The task is to find, among 8 crystals of space group P-3m1, one whose density is 7.624 g/cm³ within 0.200 g/cm³. The density comes from r2SCAN calculations in the unnamed plane-wave code, run for one candidate at a time. The table below gives the known mean atomic mass of each candidate.

| candidate | mean atomic mass (u) |
|---|---|
| HfPdTe4 | 132.6 |
| Ti3Mo3C2O4 | 43.3 |
| TiAl2 | 33.9 |
| CaAl2Ga2 | 46.7 |
| CaLa3Sn2 | 115.7 |
| Al2CuRu3 | 70.1 |
| Hf2TiN3 | 74.5 |
| Zr3C2 | 59.5 |

For crystals of space group P-3m1, earlier results link a higher mean atomic mass to a higher density in most cases. This is used to pick the next candidate. For Zr3C2, the first candidate, the result is 6.282 g/cm³. To bring the value up, the next candidate has a higher mean atomic mass: Hf2TiN3 (74.5 u). The result is 11.300 g/cm³. Drawing a straight line through the last two results gives a mean atomic mass of roughly 63.5 u. The closest remaining match is Al2CuRu3 at 70.1 u, with a result of 8.922 g/cm³. The closest we got was 8.922 g/cm³ for Al2CuRu3. Based on the computed values and the rule the search followed, the mean atomic mass we are looking for should lie between 59.5 u and 70.1 u. There is no untried candidate in that range, so the search stops here.